The question is at which share of Ge replaced by C the lattice parameter a of SiGe (zinc blende) reaches 4.37 Å, within 0.06 Å. I answer it with PBEsol calculations in VASP 6.6.1. My calculations are restricted to the settings 0, 25, 75 and 100 %, so I cannot evaluate any value in between.

My first calculation is at 75 %, with a result of 4.65 Å. Too high so far. Since a single point does not tell me the direction, I run at 100 % as well and obtain 4.36 Å. This is within the tolerance, so I stop here. An interpolation between the runs puts exactly 4.37 Å at roughly 99.1 %.